Calculations with r2SCAN+D4 in VASP are used to find the biaxial strain in the (11-20) plane at which the density of SiO2 (P6_222) equals 2.489 g/cm³ within 0.005 g/cm³. Only the settings -2, -1, 0, +1 and +2 % are available for calculation, and no values in between can be run.

At 0 %, the first calculation gives 2.439 g/cm³. It is known that stretching a crystal usually lowers its density. Because the current value is too low, the next run used −2 % and obtained 2.488 g/cm³. This is within the tolerance. The search is complete after two runs.